We look for the biaxial strain in the (0001) plane that brings the mean nearest-neighbour distance of HfTiMn2O6 (R3) to 1.963 Å, to within 0.001 Å, with LDA calculations run in VASP. You can run the calculation at -1, -0.5, 0, +0.5 and +1 %, but at no other setting.

We start at 0 % and obtain 1.970 Å. The value so far is too high. Since stretching a crystal usually moves its atoms apart, the next setting is -0.5 %, which gives 1.966 Å. The linear estimate from the last two runs is about -0.87 %, so the next run is at -1 %, the closest available setting: 1.963 Å. The result is close enough to 1.963 Å, and the search ends here.